Setting the Fermi velocity of Y (hcp) by adjusting the biaxial strain in the (0001) plane

The task is to find the biaxial strain in the (0001) plane at which Y (hcp) has a Fermi velocity of 2.68 ×10⁵ m/s, to within 0.01 ×10⁵ m/s. The Fermi velocity is calculated with PBEsol in the unnamed plane-wave code. Only the settings 0, +0.5, +1 and +1.5 % are available for the runs, so the answer has to be one of these.

Starting at 0 %, we obtain 2.59 ×10⁵ m/s.
Next comes +1 %, which gives 2.68 ×10⁵ m/s. It is chosen because the first run, made at the extreme setting, gave a value that was too low, so only settings on the opposite side are left to try.
This meets the target of 2.68 ×10⁵ m/s within the tolerance, and the search ends.